The aim is to find, among 11 crystals that contain oxygen, one with a volume per atom of 9.274 Å³, to within 0.200 Å³. Candidates are calculated one after another with r2SCAN, using VASP.

We already have the mean atomic mass for all candidates, as listed here.

```
candidate  structure  mean atomic mass (u)
Hf2N2O        P2_1/m                 80.20
Ti2SiGeO8        I-4                 27.04
Ba2CaMoO6      Fm-3m                 50.67
Sr2ScNbO6       I4/m                 40.91
Sr2CuO4       I4/mmm                 43.25
Ag2CO3          C2/m                 45.96
Na2TiMoO6     P4/mmm                 28.58
MgCoO2          R-3m                 28.81
CaZn3O4          R3m                 37.53
Y4ZrHfO10       Amm2                 49.08
La2TiVO6       Fm-3m                 47.26
```

Earlier results for crystals that contain oxygen show that those with a higher mean atomic mass mostly have a larger volume per atom. This guides the choice of the next candidate.

Candidate 1 is Sr2ScNbO6. The calculation gives 13.153 Å³. Since the value lies above the target, we take Ti2SiGeO8, whose mean atomic mass is lower at 27.04 u. Its result is 9.186 Å³. Since this lies within the tolerance, the search ends with this crystal.